Our question concerns ZrSnSe4 (single layer): what biaxial strain in its plane brings its film height to 3.238 Å, give or take 0.005 Å? To find out, we run revPBE calculations in GPAW. The set of possible settings is fixed: runs can be made at -1.5, -0.75, 0, +0.75 and +1.5 %, but not at any other value.

We begin with a run at 0 %, which gives 3.204 Å. The value lies below the target. Since one run does not show the direction, we try +0.75 % next, which gives 3.179 Å. A straight line through the last two runs reaches the target at about -1.02 %. The nearest available setting is -0.75 %, and it gives 3.228 Å. The result improved but did not reach the target, so we continue to -1.5 %, where the calculation gives 3.252 Å. The search ends without a match. The neighbouring settings -1.5 % and -0.75 % give results on either side of the target of 3.238 Å, but neither falls within the tolerance. The closer of the two is -0.75 %, with 3.228 Å, and a straight line between the two results would reach the target at about -1.06 %.